This section looks for the biaxial strain in the (001) plane at which the mean nearest-neighbour distance of RuGe (P2_13) comes to 2.4525 Å (to within 0.0005 Å). The calculations use PBEsol in Quantum ESPRESSO 7.5. Only the settings -1.5, -0.75, 0, +0.75 and +1.5 % are available for calculation.

Starting at 0 %, we obtain 2.4463 Å.

The value so far is too low. Since stretching a crystal usually moves its atoms apart, the next setting to try is +1.5 %, which gives 2.4523 Å. The result falls within the tolerance, so no further runs are needed. In all, two runs were made.